To find which of 9 films with (110) faces that contain nitrogen reaches an ionisation energy of 5.1 eV within 0.1 eV, we ran LDA calculations in SIESTA, one candidate at a time. Before these calculations, all structures had already been relaxed with PBE. The table below lists the band gap of each candidate, taken from earlier calculations.

```
candidate,crystal structure,film,band gap (eV)
YScN2(110),P4/mmm,4.7 Å,0.283
Sc3InN4(110),P4/mmm,9.1 Å,0.984
Sc4AlN5(110),I4/mmm,6.7 Å,0.422
Sc2InN3(110),I4/mmm,9.2 Å,1.010
MgSiN2(110),I-42d,9.8 Å,2.623
ScAlN2(110),P4/mmm,8.7 Å,1.269
GaN(110),zinc blende,9.7 Å,1.500
MgHf2IN3(110),P4/mmm,6.7 Å,0.243
ScB2N3(110),C2/m,7.6 Å,2.064
```

We used a trend from earlier results for films with (110) faces that contain nitrogen: those with a larger band gap mostly have a higher ionisation energy.

First calculated was ScAlN2(110), with an ionisation energy of 3.8 eV.

The result fell short of the target, so we went to MgSiN2(110), whose band gap of 2.623 eV is larger. It gave 5.5 eV.

A straight line through the last two results put the target at a band gap of about 2.304 eV. The nearest remaining candidate was ScB2N3(110) (2.064 eV), which gave 5.1 eV.

The result was within the tolerance, and the search ended with this crystal.